Calculations with r2SCANh in VASP 6.6.1, done one candidate at a time, are used to find which of 10 crystals that contain tellurium has a mean nearest-neighbour distance of 2.5860 Å within 0.0080 Å. Below, the candidates appear with their mean atomic mass, which is known in advance.

\begin{tabular}{lrr}
\hline
candidate & structure & mean atomic mass (u) \\
\hline
Li2CdSiTe4 & I-42m & 83.10 \\
ZnTe & P6\_422 & 96.49 \\
Mg3CdTe4 & P-43m & 86.97 \\
Mg3ZnTe4 & P-43m & 81.09 \\
HgTe & zinc blende & 164.09 \\
BeTe & zinc blende & 68.31 \\
CdCu2SiTe4 & I-42m & 97.25 \\
Mg3HgTe4 & P-43m & 97.99 \\
CdAu2SiTe4 & I-42m & 130.60 \\
Mg3BeTe4 & P-43m & 74.04 \\
\hline
\end{tabular}

For crystals that contain tellurium, earlier results show that the mean nearest-neighbour distance is mostly larger where the mean atomic mass is higher. This rule guides which candidate comes next.

The search opens with CdAu2SiTe4, whose mean nearest-neighbour distance comes out as 2.6264 Å. Since the result exceeds the target, CdCu2SiTe4 follows, its mean atomic mass being lower at 97.25 u. The result is 2.5867 Å. That value meets the target of 2.5860 Å, so this crystal is the one looked for.